For Ba3In2O6 (I4/mmm), a refractive index at 193 nm of 2.203 is wanted, within 0.008. The biaxial strain in the (001) plane that gives it is found from PBEsol calculations in VASP 6.6.1. Calculations can be carried out at -2.4, -1.6, -0.8 and 0 %, and at no other settings.

A first run at −0.8 % gives 2.227. The value is too high. Which way to go cannot be told from one run. A second run at −1.6 % gives 2.277.

The wrong way was taken. The search turns back, to 0 %. There, 2.188 is found. The target of 2.203 is bracketed by −0.8 % and 0 %. These settings are neighbours, so nothing lies between them. Neither result is within the tolerance. 0 % gives the closest value, 2.188. The estimate from a straight line between the two is about −0.31 %.